At what pressure does the mean nearest-neighbour distance of K4CdAs2 (R-3m) reach 2.9130 Å, to within 0.0100 Å? We answer this with calculations using LAK in VASP. The runs are restricted to 0, 2, 4 and 6 GPa, and no other settings can be used.

The first run, at 6 GPa, gives 2.8499 Å. The value so far is too low. Since pressure usually brings the atoms closer together, the next setting should be 2 GPa, which gives 2.9411 Å.

A straight line through the last two runs reaches the target at about 3.2 GPa. The nearest available setting is 4 GPa, which gives 2.8899 Å. The search ends without a match. Settings 2 GPa and 4 GPa are neighbours and their results lie on either side of 2.9130 Å, but both miss the tolerance. Of the two, 4 GPa comes closest with 2.8899 Å. Joining the two results with a straight line gives an estimate of about 3.1 GPa for the target.